In this example we want to find the share of Nb replaced by V at which the density of Nb3Pt (Pm-3n) comes to 11.03 g/cm³, within 0.05 g/cm³. We answer this with calculations using PBEsol in VASP 6.6.1. Only 0, 16.7, 66.7, 83.3 and 100 % are available as settings for the runs, and any answer must be chosen from among them.

A first run at 0 % gives us 11.67 g/cm³.

Since the first run sat at the edge of the available settings and its value was too high, all remaining candidates lie on one side. Of these, 16.7 % comes next, and it gives 11.50 g/cm³.

The last two runs define a straight line that crosses the target at around 63 %. At 66.7 %, the closest setting to that, the result is 11.05 g/cm³.

This is close enough to 11.03 g/cm³ to count as a match, so no further runs are needed. In total we made three runs.